### Screening crystals that contain iron for a target Fermi velocity

To find which of 11 crystals that contain iron reaches a Fermi velocity of 3.69 ×10⁵ m/s within 0.05 ×10⁵ m/s, candidates are calculated in turn with revPBE in SIESTA. Structural relaxation was carried out in advance with PBEsol, and the values were calculated for those structures.

The following table lists the candidates together with their known mean atomic mass.

\begin{tabular}{lrr}
\hline
candidate & structure & mean atomic mass (u) \\
\hline
FeNi3 & I4/mmm & 58 \\
FeCoNi & I4mm & 58 \\
Fe2NiSi & F-43m & 50 \\
FeNi & WC type & 57 \\
TaFeRu2 & Heusler & 110 \\
MnFeNiPt & Pmmm & 91 \\
MnFe3 & P4/mmm & 56 \\
FePd3 & Cu3Au type & 94 \\
FeRu2Sn & Heusler & 94 \\
Fe3Co & P4/mmm & 57 \\
FeRu2Pb & Heusler & 116 \\
\hline
\end{tabular}

In earlier results for crystals that contain iron, candidates with a higher mean atomic mass have mostly had a higher Fermi velocity. This is used here to narrow the choice.

The first candidate is Fe2NiSi, and its Fermi velocity comes out as 3.09 ×10⁵ m/s. As the result falls short of the target, we turn to a crystal with a higher mean atomic mass, namely MnFeNiPt (91 u), which yields 2.83 ×10⁵ m/s. Against the rule of thumb, MnFeNiPt gave a value further from the target. The mean atomic mass alone does not decide the outcome, and the search goes on. As the result falls short of the target, we turn to a crystal with a higher mean atomic mass, namely FeRu2Pb (116 u), which yields 3.93 ×10⁵ m/s. A straight line through the last two results puts the target at a mean atomic mass of about 111 u. Of the crystals left, TaFeRu2 comes nearest (110 u), and it gives 3.66 ×10⁵ m/s. This crystal is therefore the one that was looked for, and the search ends here.